**Adjustment of strain along [11-20] under uniaxial stress to reach a target transverse strain in MgZn2CdS4 (P3m1)**

The aim is to determine at which strain along [11-20] under uniaxial stress the transverse strain of MgZn2CdS4 (P3m1) reaches 0.45 %, within 0.05 %. This is addressed with calculations at the PBE+D3(BJ)+U level in VASP 6.6.1. Calculations are available only at -1.5, -0.75, +0.75 and +1.5 %.

At +0.75 %, the starting point, the calculation gives -0.25 %. A crystal that is stretched in one direction usually shrinks across it, as is known. As the value so far is too low, the search continues with -1.5 %, which produces 0.47 %. This satisfies the tolerance. The search therefore ends, having required two runs in total. By interpolation between the runs, the exact target of 0.45 % would correspond to about -1.438 %.